### Control of volume per atom in Ti3Co2Si3 (Cmcm) by strain along [010] under uniaxial stress

Using PET-OMat-S in UPET 0.3.1, runs at several settings of the strain along [010] under uniaxial stress are made until the volume per atom of Ti3Co2Si3 (Cmcm) lies within 0.010 Å³ of 13.577 Å³. Calculations are available only at -2.4, -1.2, 0, +1.2 and +2.4 %.

A first calculation at 0 % gives 13.629 Å³. So far the value is too high. The next setting, −1.2 %, is chosen on the side indicated by the fact that stretching a crystal usually gives it more volume, and it gives 13.571 Å³. With this result inside the tolerance, the search is complete after two runs.